Work function across films with (110) faces

Search among 10 films with (110) faces for one with a work function of 3.6 eV, with a tolerance of 0.1 eV. The work function of each candidate is calculated in turn, with PBEsol in VASP 6.6.1.

Known mean nearest-neighbour distances of the candidates, taken from earlier calculations:

\begin{tabular}{lrrr}
\hline
candidate & crystal structure & film & mean nearest-neighbour distance (Å) \\
\hline
LiZr4CuPt2(110) & – & 9 Å, Li at the surface & 2.82 \\
KHg2(110) & Imma & 10.8 Å & 3.16 \\
Al2NiPt(110) & P4/mmm & 6.3 Å & 2.50 \\
LaSb(110) & rock salt & 9.1 Å & 3.13 \\
ZnFeNi2(110) & Pmmm & 6.1 Å & 2.42 \\
NaBi(110) & P4/mmm & 7.2 Å & 3.37 \\
FeCo4(110) & I4/mmm & 3.5 Å & 2.34 \\
CaB6(110) & Pm-3m & 14.6 Å & 1.85 \\
LiAuPt2(110) & – & 8 Å, Li at the surface & 2.67 \\
Al4Ni3Pt(110) & P4/mmm & 10.2 Å & 2.46 \\
\hline
\end{tabular}

Within films with (110) faces, earlier results mostly pair a larger mean nearest-neighbour distance with a smaller work function. The selection follows this.

A first calculation on FeCo4(110) returns 4.7 eV. Above target, so the next pick is LaSb(110), whose mean nearest-neighbour distance, 3.13 Å, is larger. Result: 3.6 eV. That matches the target within tolerance, and the search ends with this crystal.